Search among 13 selenium-doped crystals for a change in volume per atom of 1.09 %, within 0.20 %. Each change in volume per atom is calculated separately, with r2SCAN+rVV10 in the unnamed code. Earlier calculations give the distance to the site's neighbours of each candidate:

```
candidate	crystal structure	defect	mean distance to neighbours (Å)
PbI2	P3m1	Se-doped, cell of 36 atoms	2.91
Sb2S3	Pnma	Se-doped, cell of 40 atoms	2.80
HfPtSn2S8	P3m1	Se-doped, cell of 36 atoms	2.67
Bi4Te3	R-3m	Se-doped, cell of 28 atoms	2.90
InAs	zinc blende	Se-doped, cell of 32 atoms	2.68
RuS2	Pa-3	Se-doped, cell of 48 atoms	2.37
SiGe	zinc blende	Se-doped, cell of 54 atoms	2.58
SrTiO3	I4/mcm	Se-doped, cell of 40 atoms	2.00
GeSb2Te4	R3m	Se-doped, cell of 28 atoms	2.80
YScPt2Bi2	P-4m2	Se-doped, cell of 24 atoms	2.78
GeS2	P4_2/nmc	Se-doped, cell of 24 atoms	2.36
Ca2SiO4	I4/mmm	Se-doped, cell of 35 atoms	2.30
Y3BiO3	C2/m	Se-doped, cell of 28 atoms	2.74
```

The choice rests on earlier results for selenium-doped crystals. In these, the change in volume per atom mostly falls as the distance to the site's neighbours rises.

Start with Se-doped YScPt2Bi2. Result: -1.00 %. The value falls short. The choice moves to a smaller distance to the site's neighbours: Se-doped SiGe, at 2.58 Å. It gives 0.63 %. The result is below the target. So the next pick is Se-doped RuS2, with a smaller distance to the site's neighbours of 2.37 Å. It gives 0.60 %. Se-doped RuS2 breaks the rule of thumb. Its result lies further from the target. Other factors besides the distance to the site's neighbours matter. The search continues. Since the result is too low, the next candidate has a smaller distance to the site's neighbours. This is Se-doped Ca2SiO4, with 2.30 Å. Its result: 8.39 %. By a linear estimate the target lies at a distance to the site's neighbours near 2.37 Å. Among those left, Se-doped GeS2 is closest (2.36 Å). Its result: 1.04 %. The tolerance is met, so this is the crystal we wanted.